**How the strain along [001] under uniaxial stress sets the mean nearest-neighbour distance of Fe2CoPd (P4/mmm)**

At what strain along [001] under uniaxial stress does the mean nearest-neighbour distance of Fe2CoPd (P4/mmm) reach 2.464 Å, to within 0.001 Å? Calculations with PBEsol in VASP answer the question. The calculations can only be run at a fixed set of settings, however: -3.6, -2.4, -1.2 and 0 %.

The opening run is made at 0 % and returns 2.476 Å. Because stretching a crystal usually moves its atoms apart, a value that is too high points towards -1.2 %. Running that setting yields 2.472 Å. On a straight line through the last two points, the target falls at about -3.6 %. The closest setting we can use is -3.6 %, and it yields 2.464 Å. That is within the tolerance, so the search stops here.